Estimated Vickers hardness among crystals of space group R3m

The aim is to identify, among 11 crystals of space group R3m, a crystal with an estimated Vickers hardness within 0.30 GPa of 11.98 GPa. The estimated Vickers hardness is obtained with PBEsol in Quantum ESPRESSO 7.5 for a single candidate at a time.

Earlier calculations provide the volume per atom for every candidate. These values are given in the following table.

| candidate | volume per atom (Å³) |
|---|---|
| GaBP2 | 15.615 |
| Al4AsP3 | 21.021 |
| AlBN2 | 8.191 |
| Si3Ge | 20.614 |
| Al4PN3 | 12.387 |
| Ga4SbAs2P | 23.415 |
| InBSbP | 21.477 |
| InBP2 | 17.833 |
| InSiP | 23.453 |
| GaBAs2 | 17.991 |
| AlBP2 | 15.820 |

The choice follows a trend seen in earlier results for crystals of space group R3m, in which a larger volume per atom mostly goes with a lower estimated Vickers hardness.

The first candidate is Al4AsP3, for which the estimated Vickers hardness comes out as 6.69 GPa. As the result falls short of the target, the next candidate should have a smaller volume per atom. GaBP2, with 15.615 Å³, gives 12.17 GPa. This value agrees with the target of 11.98 GPa within the tolerance, so this crystal is the one sought.